Runs with r2SCAN+rVV10 in the unnamed plane-wave code are used to find the strain along [100] under uniaxial stress at which SnSe (Pnma) has a uniaxial stress of 0.712 GPa, to within 0.070 GPa. Calculations are available only at the following settings: -1.6, -0.8, +0.8 and +1.6 %.

Starting at -0.8 %, the result is -0.368 GPa. The next run uses +1.6 % and gives 0.677 GPa. This choice follows from the value so far being too low, since more stretching needs more tensile stress. The result agrees with the target of 0.712 GPa within the tolerance, so the search stops here.